### Determination of the shear strain between [110] and [001] at which Ni7Au (Fm-3m) attains a prescribed mean nearest-neighbour distance

The following question is considered: at which shear strain between [110] and [001] is a mean nearest-neighbour distance of 2.5303 Å obtained for Ni7Au (Fm-3m), within 0.0020 Å? It is answered by calculations with MACE-MPA-0 in MACE 0.3.16. The settings open to calculation are restricted to 0, +1.5, +3 and +4.5 %.

A value of 2.5571 Å results from the first run, at 0 %. A value that is too high was obtained in the first run, which used the end point of the range of settings. The remaining settings all lie on one side of it, and +3 % is taken next. It gives 2.5300 Å. The deviation from the target of 2.5303 Å is within the tolerance, so the search stops here, after two runs in all. Interpolation between the runs places the exact value of 2.5303 Å at about +2.97 %.